The question is at which share of O replaced by S the volume per atom of WO3 (ReO3 type) reaches 25.121 Å³, within 0.600 Å³. Calculations with r2SCAN in VASP 6.6.1 answer it. The calculations cover only the settings 0, 33.3, 50, 83.3 and 100 %.

At 0 %, the first run gives 13.803 Å³.
The opening run used the extreme setting at one end. Its result was too low. So the search moves inward to 50 %. This gives 18.811 Å³.
The value moved toward the target but did not reach it. So the next run is at 100 %, further along. It gives 25.320 Å³.
With this, the target is reached. Three runs were needed in total.